Which of 9 oxygen vacancies in crystals that contain oxygen reaches a defect formation energy of 5.8 eV, within 0.1 eV? Each candidate is calculated in turn with PBEsol in Quantum ESPRESSO. The maximum shift of a host atom of each candidate, known from earlier calculations, is listed below.

```
candidate  crystal structure                                               defect  max. shift of a host atom (Å)
SrTiO3      cubic perovskite                          O vacancy, cell of 39 atoms                           0.10
Au2O3                   Fdd2            O vacancy (2-fold site), cell of 29 atoms                           0.21
LaYNb2O8                  C2            O vacancy (site 1 of 4), cell of 23 atoms                           0.18
AlGaIn2O6                 R3  O vacancy (next to 1 Al and 1 Ga), cell of 39 atoms                           0.24
Y2VGaO7                   Cm            O vacancy (site 1 of 5), cell of 32 atoms                           0.27
TiRuO4               P-42_1m  O vacancy (next to 1 Ru and 2 Ti), cell of 23 atoms                           0.33
ZrTi3O8                 C222            O vacancy (site 1 of 3), cell of 35 atoms                           0.17
GeSnO4                  Cmmm  O vacancy (next to 2 Ge and 1 Sn), cell of 23 atoms                           0.76
LaIO                  P4/nmm                          O vacancy, cell of 23 atoms                           0.07
```

Earlier results for oxygen vacancies in crystals that contain oxygen show that those with a larger maximum shift of a host atom mostly have a lower defect formation energy. The choice of candidate follows this rule.

For the O vacancy in GeSnO4, the first candidate, the defect formation energy comes out as 3.8 eV.

The result is too low, which points to a smaller maximum shift of a host atom. The next candidate is therefore the O vacancy in Y2VGaO7, with a maximum shift of a host atom of 0.27 Å, and it gives 5.5 eV.

The last two results, joined by a straight line, point to a maximum shift of a host atom of about 0.18 Å. Of the remaining crystals, the O vacancy in LaYNb2O8, with 0.18 Å, is closest and gives 5.8 eV.

With 5.8 eV, the O vacancy in LaYNb2O8 meets the target of 5.8 eV after three runs.